# Search among crystals that contain titanium for a target density of states near the Fermi level

A search was made among 10 crystals that contain titanium for a density of states near the Fermi level of 0.701 states/eV per atom, within 0.010 states/eV per atom, with each candidate calculated in turn using PBEsol in Quantum ESPRESSO.

Previously calculated values of the mean nearest-neighbour distance for the candidates were as follows.

```
candidate   structure  mean nearest-neighbour distance (Å)
TiRuGe         P4/nmm                                 2.58
TiAl2Cu        Pmn2_1                                 2.58
Zr2TiN3         P-3m1                                 2.21
Ti2BrNF2         Pmmm                                 2.09
ZrTi4N5          R-3m                                 2.12
TiTaAlMo         P4mm                                 2.73
TiWC2          P4/mmm                                 2.14
Zr2Hf2TiN5       Immm                                 2.22
TiRe        CsCl type                                 2.67
TiAlMo2        P4/mmm                                 2.63
```

The choice of candidates was guided by earlier results for crystals that contain titanium, in which the density of states near the Fermi level was mostly higher where the mean nearest-neighbour distance was larger.

The first calculation, for ZrTi4N5, yielded 0.403 states/eV per atom.

As the value fell short of the target, the next candidate was TiAlMo2, whose mean nearest-neighbour distance was larger at 2.63 Å. The result was 0.702 states/eV per atom.

This crystal matched the target of 0.701 states/eV per atom, and the search ended after two runs.